This search covers 11 crystals of space group P2/c. The goal is an effective electron mass of 1.32 mₑ, within 0.06 mₑ. Candidates are calculated one at a time with PBE in VASP 6.6.1.

The table below lists the band gap of each candidate from earlier calculations.

| candidate | band gap (eV) |
|---|---|
| ZrTiO4 | 2.75 |
| NaAuTe4 | 0.42 |
| SiGeO4 | 2.91 |
| LuNbO4 | 3.40 |
| TaInO4 | 3.50 |
| YTaO4 | 4.03 |
| ZnSeO4 | 0.41 |
| KSbSe2 | 1.13 |
| CaMgZnN2 | 1.27 |
| NiWO4 | 0.63 |
| ZnWO4 | 2.84 |

For crystals of space group P2/c, earlier results link two properties. A larger band gap mostly comes with a larger effective electron mass. We pick candidates with this in mind.

ZrTiO4 is calculated first. Its effective electron mass is 0.73 mₑ.

Too low. We move to a larger band gap and choose YTaO4 (4.03 eV). The result is 1.84 mₑ.

A linear estimate from the last two results points to a band gap near 3.43 eV. The closest remaining candidate is LuNbO4 (3.40 eV). The result is 2.44 mₑ.

Against the rule of thumb, LuNbO4 moved the result away from the target. So the band gap does not explain everything. The search continues. We are above the target. Next is ZnWO4, with a smaller band gap of 2.84 eV. Its result is 1.33 mₑ.

The result is close enough to the target. This crystal is the answer.